For 15 crystals of four elements, the aim is to find one with an effective electron mass of 0.103 mₑ (tolerance 0.020 mₑ). The effective electron mass was obtained one candidate at a time, using PBEsol in GPAW 26.7.0. Structural relaxation was done separately with LDA, and the relaxed structures were used as input. From earlier calculations, minimum direct gap is available for every candidate and is given in the table below.

\begin{tabular}{lrr}
\hline
candidate & structure & minimum direct gap (eV) \\
\hline
B3SbAsP & Imm2 & 0.540 \\
RbKH4N2 & Pm & 2.310 \\
MgZn2CdO4 & Pm & 0.685 \\
Al3GaSbAs3 & Cm & 1.036 \\
MgZn3Cd2Se6 & P31m & 1.125 \\
Al3In3As5P & P3m1 & 0.623 \\
ScAl2InAs4 & P3m1 & 1.011 \\
Y6ScInN8 & C2/m & 0.663 \\
Pb3TeSeS & P3m1 & 0.325 \\
Ba3SrTa2O9 & P-3m1 & 3.540 \\
SrTi2PbO6 & Fm-3m & 2.006 \\
Lu2ScGaS6 & P-6m2 & 0.682 \\
YScAl2N4 & P2/m & 0.554 \\
Ba4HfSnO8 & C2/m & 3.621 \\
ScInCu2O4 & C2/m & 1.346 \\
\hline
\end{tabular}

Previous results on crystals of four elements were used as a guide. For these, a larger minimum direct gap has mostly been accompanied by a larger effective electron mass.

The search begins with Y6ScInN8. Its effective electron mass comes out as 0.258 mₑ.

To bring the result down, Pb3TeSeS was tried, having a smaller minimum direct gap of 0.325 eV. It gives 0.116 mₑ.

This crystal is thus the one that was sought, found after two runs.